Among 13 crystals of the NiAs type, we look for a minimum optical phonon frequency of 60 cm⁻¹, within 4 cm⁻¹. Calculations with PET-OMat-S in UPET 0.3.1 test the candidates one after another. Earlier calculations give the bulk modulus of each candidate. The table lists them.

```
candidate  bulk modulus (GPa)
CoPt                      201
HfN                       239
CoRh                      133
ZrSe                      122
CoBi                       88
RhPb                      106
InAs                       55
MoN                       324
NbCu                      146
CdSe                       60
GaAs                       74
MoP                       196
NiSe                      110
```

A rule from earlier results applies to crystals of the NiAs type. Those with a higher bulk modulus mostly have a higher minimum optical phonon frequency. So the bulk modulus guides the choice. First up: CoBi, with a minimum optical phonon frequency of 100 cm⁻¹. That is too high. So a crystal with a lower bulk modulus comes next: InAs, whose bulk modulus is 55 GPa. It gives 63 cm⁻¹. That is close enough to 60 cm⁻¹. The search ends after two runs.